**Choosing the biaxial strain in the (001) plane for a target volume per atom in Si4GeSnC4 (Imm2)**

The task is to find the biaxial strain in the (001) plane at which the volume per atom of Si4GeSnC4 (Imm2) reaches 13.026 Å³, within 0.020 Å³. We answer this with LDA calculations in SIESTA. You can pick from -1, 0, +1 and +2 %, and no other settings are possible for the runs.

Our starting point is 0 %, with a result of 12.705 Å³. The result so far is too low. Since stretching a crystal usually gives it more volume, the next run uses +1 %, which gives 12.870 Å³. From the last two runs, a linear estimate puts the target at roughly +1.9 %. We run at +2 %, as close as we can get, and obtain 13.031 Å³. The result lies within the tolerance, which completes the search.

To keep track of what was done, the runs are summarised here in the order they were made.

```
strain (%),volume per atom (Å³)
0,12.705
1,12.870
2,13.031
```